**Screening films that contain silicon for ionisation energy**

The aim is a crystal among 9 films that contain silicon whose ionisation energy is 8.0 eV, within 0.1 eV. The ionisation energy is obtained with LDA in GPAW 26.7.0 for one candidate after another. Below is the mean nearest-neighbour distance of each candidate, taken from earlier calculations.

| candidate | crystal structure | film | mean nearest-neighbour distance (Å) |
|---|---|---|---|
| ZrSiO4(110) | I4_1/amd | 7.0 Å | 1.72 |
| Si2GeN4(010) | P2_1/m | 4.4 Å | 1.70 |
| Si2Ge5C(11-20) | P3m1 | 3.8 Å | 2.14 |
| Ge2SiN4(010) | P2_1/m | 4.5 Å | 1.73 |
| MgSiO3(001) | Pnma | 7.1 Å | 1.80 |
| Si2GeC(100) | Pmn2_1 | 8.4 Å | 1.98 |
| NaAlSi(100) | P4/nmm | 4.1 Å | 2.56 |
| SiGeN2O(010) | Cc | 11.2 Å | 1.69 |
| SiO2(110) | I-4 | 12.3 Å | 1.60 |

For films that contain silicon, earlier results link the mean nearest-neighbour distance to the ionisation energy: where the mean nearest-neighbour distance is larger, the ionisation energy is mostly lower. The choice of candidates follows this.

The search starts with Ge2SiN4(010), which gives 6.3 eV. Since the value is below the target, SiGeN2O(010) is chosen for its smaller mean nearest-neighbour distance of 1.69 Å. Its result is 6.9 eV. The target lies above this value, so SiO2(110), at a smaller mean nearest-neighbour distance of 1.60 Å, is calculated next: 8.1 eV. This is the crystal that was looked for, and the search ends.